### Target mean nearest-neighbour distance of MgZnO2 (P3m1): search over biaxial strain in the (0001) plane

Calculations with PET-OMAD-S in UPET 0.3.1 were used to determine the biaxial strain in the (0001) plane at which the mean nearest-neighbour distance of MgZnO2 (P3m1) reaches 1.967 Å, within 0.001 Å. No settings other than -2.25, -1.5, -0.75 and 0 % were considered in the calculations.

A first run is made at 0 %. It gives 1.973 Å. The next run used -1.5 %, which gave 1.961 Å. This setting was chosen on the side indicated by physics, since stretching a crystal usually moves its atoms apart and the preceding value was too high.

A linear estimate through the last two results gives about -0.75 %. The closest available setting, -0.75 %, is used next and yields 1.967 Å. The target 1.967 Å is thereby reached within the tolerance, and no further runs were made.

In the table below, the runs described above are given in chronological order.

```
strain (%)  mean nearest-neighbour distance (Å)
0                                         1.973
-1.5                                      1.961
-0.75                                     1.967
```